### Finding the biaxial strain in the (0001) plane at which Ba2CuClO2 (R-3m) reaches a target minimum direct gap

Target: a minimum direct gap of 2.473 eV ± 0.010 eV for Ba2CuClO2 (R-3m). Runs with PBEsol in SIESTA vary the biaxial strain in the (0001) plane until the target is met. Runs are possible only at -2, -1, 0, +1 and +2 %.

The first run, at 0 %, gives 2.399 eV. That is too low. One run does not show which way to go, so a second run follows at +1 %. It gives 2.355 eV. A straight line through the last two results puts the target at roughly -1.7 %. At -2 %, the nearest setting available, the value is 2.504 eV. A straight line through the last two runs reaches the target near -1.4 %. The nearest available setting is -1 %, which gives 2.449 eV. The search ends without a match. The target of 2.473 eV lies between the results for -2 % and -1 %, two neighbouring settings, yet both miss by more than the tolerance. -1 % comes closest and gives 2.449 eV. Linear interpolation puts the target at about -1.4 %.